At which strain along [100] under uniaxial stress does the volume per atom of HfTa2C3 (I4/mmm) reach 11.37 Å³, within 0.01 Å³? This section answers the question with PBEsol calculations in VASP. Calculations are available only at -0.8, 0, +0.8 and +1.6 %.

At 0 %, the starting point, the value is 11.32 Å³. So far the value is too low. It is known that stretching a crystal usually gives it more volume. The next run accordingly used +0.8 % and obtained 11.37 Å³. The value falls within the tolerance, which ends the search after two runs.